A crystal with a chosen longitudinal speed of sound among crystals of space group P6_3/mmc

Which of 12 crystals of space group P6_3/mmc has a longitudinal speed of sound of 4.1 km/s, within 0.1 km/s? The longitudinal speed of sound was calculated with PET-OMAD-S in UPET, one candidate at a time.

Previous calculations already provide the mean nearest-neighbour distance for all candidates. They are collected in the table.

| candidate | mean nearest-neighbour distance (Å) |
|---|---|
| ZrBeSi | 2.361 |
| V4InC3 | 2.130 |
| Ti2Sn | 2.733 |
| GaAuO2 | 2.017 |
| Nb2AsC | 2.325 |
| Li3As | 2.532 |
| Na3P | 2.871 |
| GaCuO2 | 1.879 |
| Ag3As | 2.635 |
| Al3Sn | 2.907 |
| SrMg2 | 3.344 |
| LiO | 1.784 |

Earlier results for crystals of space group P6_3/mmc show that those with a larger mean nearest-neighbour distance mostly have a lower longitudinal speed of sound. This guides the choice of the next candidate. A first calculation for Nb2AsC yields a longitudinal speed of sound of 6.7 km/s. The result lies above the target. We therefore moved to a larger mean nearest-neighbour distance and tried Al3Sn (2.907 Å), which gives 4.1 km/s. This crystal meets the target of 4.1 km/s and is the one we wanted. The search took two runs.